To find which of 12 crystals that contain bismuth reaches an elastic constant C33 of 96.6 GPa (within 3.0 GPa), candidates were run one by one with LDA in CP2K.

For each candidate, the volume per atom is already known from earlier calculations:

```
candidate    structure  volume per atom (Å³)
Al3GaBiAs3         R3m                24.277
Al3Bi2As          P3m1                27.826
GeBi2Te3S          R3m                28.726
GeSnBi2Te5         R3m                31.423
In2CuBiSe2       I-4m2                27.573
YBiI6               R3                39.847
TlBiS2        P6_3/mmc                25.457
Ga2InBiO6        P-3m1                12.269
GeBi2Se4           R3m                26.230
Mg2Bi           P6/mmm                25.457
GeBi2Te2Se2        R3m                28.229
Ca4Bi2O         I4/mmm                24.863
```

Earlier results for crystals that contain bismuth show that those with a larger volume per atom mostly have a lower elastic constant C33. This guides the choice of candidates.

A first calculation for TlBiS2 returns 77.0 GPa.

That is too low, so a crystal with a smaller volume per atom is next: Ca4Bi2O, with a volume per atom of 24.863 Å³. It gives 95.7 GPa.

The crystal meets the requirement, so no further candidates are checked. Total: two runs.